## Screening crystals of space group P-6m2 that contain germanium by density

This search goes through 11 crystals of space group P-6m2 that contain germanium to find one with a density of 11.83 g/cm³, within 0.30 g/cm³. Candidates are calculated one by one with PBEsol, using VASP. The following table shows each candidate with its known mean atomic mass.

```
candidate    mean atomic mass (u)
Sc2AgGeN4                    40.8
Co4GeSn                      71.2
SrGeSn                       93.0
Ru2GeO                       72.7
La2Ru6Si3Ge                  86.8
Co3Ge2                       64.4
GaCo2Pt2Ge                  108.4
ZrCo6SiGe5                   64.3
ZrCo6Ge5Sn                   71.3
Pd8SiGe3                     91.4
HfPd4Ge                     112.8
```

Among crystals of space group P-6m2 that contain germanium, a higher mean atomic mass mostly goes with a higher density, as earlier results show. We use this to choose among the candidates. Candidate 1 is Co4GeSn, with a calculated density of 9.67 g/cm³. This is too low, so the next candidate should have a higher mean atomic mass. We take SrGeSn, whose mean atomic mass is 93.0 u. It gives 5.41 g/cm³. SrGeSn gives a result further from the target, although the rule of thumb suggested otherwise. Other factors besides the mean atomic mass play a role. The search continues. To raise the result, we choose a higher mean atomic mass. The candidate HfPd4Ge (112.8 u) gives 12.03 g/cm³. The value is within the tolerance. This crystal is therefore the one sought, and the search ends after three runs.